This section determines the biaxial strain in the (0001) plane at which TaNbN2 (P-6m2) has a density of 11.73 g/cm³, to within 0.04 g/cm³, using PBE calculations in GPAW. I could run the calculations only at the following settings: -2, -1, 0, +1 and +2 %.

The first run, at -1 %, gave 11.89 g/cm³. It is known that stretching a crystal usually lowers its density. Because the current value was too high, this pointed to +1 % as the next setting, and the run there gave 11.54 g/cm³. From a straight line through the previous two runs, I estimated about -0.1 %. The nearest setting available was 0 %, where the value came out as 11.71 g/cm³. Since this value lies within the tolerance, no further runs were needed, and the search took three runs in total.